Calculations with r2SCAN in the unnamed code are used to determine the pressure at which BaO2 (Pnma) reaches a density of 5.76 g/cm³, allowing a deviation of 0.02 g/cm³. Calculations are available only at 0, 1.5, 3 and 4.5 GPa, so the answer can be given only in terms of these settings.

The first run, at 0 GPa, gives 5.63 g/cm³.

The value obtained so far is too low, and since pressure raises the density, the next run was placed at 3 GPa, which gave 5.86 g/cm³.

A straight line through the last two runs reaches the target at about 1.7 GPa. The nearest available setting is 1.5 GPa, which gives 5.75 g/cm³.

This falls within the tolerance around the target of 5.76 g/cm³, so the search closes after three runs.